Candidate by candidate, PBEsol calculations in FLEUR test 13 crystals that contain indium for a band gap within 0.05 eV of 1.22 eV. A prior relaxation with PBE fixes the crystal structures used here. Below, each candidate appears with its known mean atomic mass.

| candidate | structure | mean atomic mass (u) |
|---|---|---|
| AlInSbAs | Pmn2_1 | 84.62 |
| Sc3InN4 | Fmmm | 38.21 |
| MgIn3 | I4/mmm | 92.19 |
| InCuAg2 | Pmm2 | 98.53 |
| GaIn5N6 | P3m1 | 60.66 |
| Y2ScInN4 | R3m | 49.20 |
| Y2GaInN4 | Cm | 52.30 |
| TiInAs2 | P3m1 | 78.13 |
| AlGaInN3 | P3m1 | 42.26 |
| ScInCu2O4 | P2/m | 43.86 |
| AlIn2Sb3 | I-4m2 | 103.65 |
| InAgAu3 | P3m1 | 162.72 |
| YSc2AlGaInN6 | C2 | 39.53 |

Earlier results for crystals that contain indium show that those with a higher mean atomic mass mostly have a smaller band gap. This trend guides the choice of candidates.

TiInAs2 goes first, with a band gap of 0.00 eV. The result falls short. The next candidate, YSc2AlGaInN6, has a lower mean atomic mass of 39.53 u and yields 1.63 eV. A linear estimate from the last two results points to a mean atomic mass near 49.24 u. The closest candidate left is Y2ScInN4, at 49.20 u, which yields 0.81 eV. A linear estimate places the target at a mean atomic mass of about 44.37 u. The candidate nearest to that is ScInCu2O4, at 43.86 u, and it gives 1.20 eV. This crystal fits the target, and the search finishes after four runs.